At which pressure does the lattice parameter a of AuBiSe2 (P3m1) reach 4.1774 Å, to within 0.0300 Å? Calculations with PBEsol in GPAW are used to find out. A run may be requested at 0, 2, 4 and 8 GPa, but not at any other setting.

At 0 GPa, the starting point, the result is 4.3367 Å. So far the result is too high. Given that pressure usually shortens the lattice parameters, the setting on the side indicated is 4 GPa, and it yields 4.1622 Å. This is within the tolerance of the target, and the search is complete. To reach 4.1774 Å exactly, interpolation between the runs suggests a setting of about 3.65 GPa.